# Choice of the strain along [001] under uniaxial stress for a wanted mean nearest-neighbour distance in Cs2RbI3 (I4/mmm)

The strain along [001] under uniaxial stress is sought at which the mean nearest-neighbour distance of Cs2RbI3 (I4/mmm) reaches 3.7654 Å, within 0.0050 Å. This is answered by calculations with PBEsol in VASP. Runs are possible only at -1.5, 0, +1.5 and +3 %.

A first run at +1.5 % gives 3.7531 Å.

The present value is too low. The side to search is set by a known relation: stretching a crystal usually moves its atoms apart. Accordingly +3 % is used. It yields 3.7649 Å. With this, the tolerance is met after two runs. No further runs are made.